Minimum optical phonon frequency of crystals of space group I-4m2: search for a set value

Target: a minimum optical phonon frequency of 21 cm⁻¹ within 2 cm⁻¹. Candidates: 11 crystals of space group I-4m2. Calculations: PBEsol+D3, SIESTA 5.4.2, one at a time. The mean atomic mass of each candidate is already known:

```
candidate	mean atomic mass (u)
Ga3As2P	65
Ga3As2N	62
Cd2PbS3	88
GaIn2As3	87
GaIn2Sb3	111
Zn3Te2S	81
Al2GaAs3	58
RbMg2AsSe	58
Mg2HgTe2Se	97
Mg3Te2S	60
Ga3SbAs2	80
```

Trend for crystals of space group I-4m2 from earlier results: higher mean atomic mass, mostly lower minimum optical phonon frequency. The candidates are chosen accordingly.

First, Cd2PbS3. Result: 13 cm⁻¹.

Since the last result is too low, the next candidate has a lower mean atomic mass: Ga3SbAs2, at 80 u, giving 55 cm⁻¹.

A straight line through the last two results puts the target at a mean atomic mass of about 86 u. Nearest among those left: GaIn2As3 (87 u), which gives 46 cm⁻¹.

After three runs, the search ends without a match. The results and the search rule place the required mean atomic mass between 87 u and 88 u, and none of the untried candidates falls in that range. The nearest value obtained is Cd2PbS3's, 13 cm⁻¹.